# Screen of crystals that contain gallium by volume per atom

Using PET-MAD-S 1.6 in UPET, the volume per atom is calculated candidate by candidate until one of the 13 crystals that contain gallium comes within 0.60 Å³ of 25.43 Å³. Below, each candidate is shown with its mean atomic mass, which is available in advance.

```
candidate     structure  mean atomic mass (u)
AlGa4SbN6          P3m1                    43
Al2GaBN4           Fmm2                    24
GaIn5Sb3AsP2         Pm                    95
GaIn4As5            I-4                    90
ZnGaNO           Pmc2_1                    41
Ga2C3N6            R-3c                    24
GaIn3Cd2S8           C2                    64
AlGa2AsP2        C222_1                    51
Al4Ga3As7           R3m                    60
Al2Ga4AsP5           Cm                    47
GaInC3N6            R3c                    28
Ga3InSb2As2         R3m                    90
BaNaGaF6           P312                    38
```

Guided by earlier results for crystals that contain gallium, the search assumes that a higher mean atomic mass mostly means a larger volume per atom.

For Ga2C3N6, the first candidate, the result is 11.22 Å³. With the result too low, GaIn3Cd2S8 follows, having a higher mean atomic mass of 64 u. It gives 25.27 Å³. That makes it the crystal sought, and the search stops after two runs.